### Finding the pressure that gives SrMgSO (R3m) a set minimum direct gap

At which pressure would the minimum direct gap of SrMgSO (R3m) come to 2.16 eV, within 0.01 eV? We answered this with LDA runs in FLEUR. Structural relaxation had been done separately, with PBE. The available runs covered 0, 4, 8, 12 and 16 GPa and no other settings.

The search began at 0 GPa, with a result of 2.07 eV.

With the first run at one end of the range and its value too low, the remaining settings all lay on one side. We ran 8 GPa next and obtained 2.24 eV.

A straight line through the last two runs reached the target at about 4.2 GPa. The nearest available setting was 4 GPa, which gave 2.16 eV.

This met the target of 2.16 eV within the tolerance after three runs in total.

The table below lists all runs described above, in the order in which they were made.

```
pressure (GPa)  minimum direct gap (eV)
0                                  2.07
8                                  2.24
4                                  2.16
```